Using PBEsol in VASP, I searched for the biaxial strain in the (010) plane at which the density of NbW2Mo (Cmm2) equals 14.609 g/cm³, within a tolerance of 0.020 g/cm³. Only the settings -3, -2, -1 and 0 % can be run, and no values in between.

I began at -2 %, which gave 14.780 g/cm³. It is known that stretching a crystal usually lowers its density. As the value was too high, the next run used 0 %, and the result was 14.448 g/cm³. A linear estimate from the last two runs places the target at about -1.0 %. I ran the nearest available setting, -1 %, and obtained 14.607 g/cm³. As this is within the tolerance, no further runs were needed. The search took three runs in total.